We look for the biaxial strain in the (100) plane at which B3P2N (Imm2) has a mean nearest-neighbour distance of 1.723 Å, within 0.001 Å. The runs use PBEsol in VASP 6.6.1. The calculations are restricted to the settings 0, +1, +2 and +3 %.

Starting at 0 % gives 1.715 Å. With the value too low, the next setting is chosen on the side indicated by physics: stretching a crystal usually moves its atoms apart. This gives +2 %, with the result 1.732 Å.

A line through the last two points meets the target at about +0.9 %. The run at +1 %, the nearest setting, yields 1.723 Å. This meets the target 1.723 Å within the tolerance. The search ends, having taken three runs.